**Which pressure brings the isotopically pure lattice thermal conductivity at 300 K of SiO2 (rutile) to a set value?**

We look for the pressure that brings the isotopically pure lattice thermal conductivity at 300 K of SiO2 (rutile) to 97.1 W/(m K), with a tolerance of 2.0 W/(m K). Each run uses PBEsol in VASP. Only the settings 0, 2.5, 5 and 7.5 GPa are available for runs.

Run one uses 0 GPa and returns 84.7 W/(m K). Since the first run sits at an end of the available range and falls short of the target, the search continues on the one side that is left. The next run uses 2.5 GPa and gives 92.4 W/(m K). The last two runs, joined by a straight line, suggest about 4.0 GPa. The closest available choice is 5 GPa, and it yields 99.9 W/(m K). The target of 97.1 W/(m K) lies between the results for 2.5 GPa and 5 GPa, which are neighbours among the available settings. Neither result falls within the tolerance, so the search ends without a match. The closest is 5 GPa with 99.9 W/(m K), and linear interpolation puts the target at about 4.1 GPa.